The share of Al replaced by Ga is sought at which Al2TeSe (single layer) has a film height of 4.886 Å, to within 0.007 Å. The film height is calculated with PET-OMAD-S using UPET. Calculations are available only at the following settings: 0, 33.3, 50, 83.3 and 100 %.

A first calculation at 33.3 % gives 4.941 Å. Too high so far. The direction cannot be inferred from a single run, so the next run is at 50 %, with a result of 4.920 Å. The linear estimate from the last two runs is about 77 %. The run is made at 83.3 %, the nearest available setting, and gives 4.884 Å. This is within the tolerance, and the search was stopped after three runs.